The target was a band gap of 1.23 eV, within 0.10 eV. The candidates were 15 crystals of space group P31m. I calculated one at a time, with PBE in Quantum ESPRESSO 7.5.

These are the mean nearest-neighbour distances from earlier calculations, one per candidate.

| candidate | mean nearest-neighbour distance (Å) |
|---|---|
| Mg2ZnSi3N6 | 1.792 |
| Mg3Zn3TeSe3S2 | 2.464 |
| Sc5AlN6 | 2.060 |
| Al5InN6 | 1.921 |
| Si5SnC6 | 1.915 |
| AlCoMo | 2.442 |
| Cd2BiTe6N | 2.677 |
| Cd2BiAsSe6 | 2.673 |
| Cd6TeSe2S3 | 2.617 |
| Zn3Cd3TeSe3S2 | 2.492 |
| Si5PbC6 | 1.922 |
| AlGa2In3As6 | 2.537 |
| Zn5BeO6 | 1.856 |
| B6Sb3AsP2 | 2.064 |
| TiAlN | 2.044 |

The choice follows a trend seen for crystals of space group P31m: where the mean nearest-neighbour distance is larger, the band gap is mostly smaller.

First up was Cd2BiTe6N. The result was 0.00 eV. That is too low, so I picked a crystal with a smaller mean nearest-neighbour distance: AlCoMo, at 2.442 Å. It gave 0.00 eV. The value was too low, so the next candidate needed a smaller mean nearest-neighbour distance. TiAlN has 2.044 Å. Its result was 0.00 eV. The result was below the target. So I went to a smaller mean nearest-neighbour distance and chose Mg2ZnSi3N6 (1.792 Å). That gave 1.19 eV. This one fits, so I stopped here.